### Screening of films that contain cadmium by ionisation energy

Using PBEsol in GPAW 26.7.0, the ionisation energy of 15 films that contain cadmium is calculated one candidate at a time until one lies within 0.1 eV of 4.7 eV. For each candidate, the band gap from earlier calculations is given in the table.

| candidate | crystal structure | film | band gap (eV) |
|---|---|---|---|
| Cd2HgTe2Se(11-20) | P3m1 | 6.8 Å | 1.184 |
| ZnCd2Te2Se(11-20) | P3m1 | 8.8 Å | 1.399 |
| Cd2TeSe(010) | Pmn2_1 | 8.9 Å | 1.310 |
| CdHg2Te3(010) | Imm2 | 6.9 Å | 1.051 |
| CdHg2S3(11-20) | P3m1 | 4.2 Å | 1.464 |
| MnZnCdTe3(010) | Imm2 | 4.4 Å | 0.629 |
| CdZnS2(11-20) | R3m | 3.9 Å | 2.382 |
| Cd2SiSnP4(100) | I-4 | 11.5 Å | 0.870 |
| Cd5TeSe2S2(100) | Imm2 | 4.3 Å | 1.995 |
| InCdAgSe3(010) | Cm | 8.5 Å | 1.080 |
| RbYCdAs2(010) | Cmc2_1 | 22.5 Å | 0.406 |
| MgCdSe2(110) | I-42d | 8.5 Å | 2.026 |
| ZnCd3Se4(010) | Cm | 8.4 Å | 1.639 |
| Zn2CdTe3(100) | I-4m2 | 4.4 Å | 2.041 |
| Cd3Br4F2(100) | I4/mmm | 4.0 Å | 1.689 |

For films that contain cadmium, earlier results indicate that the ionisation energy is mostly higher where the band gap is larger. The choice of candidates follows this.

We start with InCdAgSe3(010), which gives 5.5 eV. This is too high, so a crystal with a smaller band gap is next: MnZnCdTe3(010), with a band gap of 0.629 eV. It gives 4.7 eV. This result lies within the tolerance, so this crystal is the one looked for.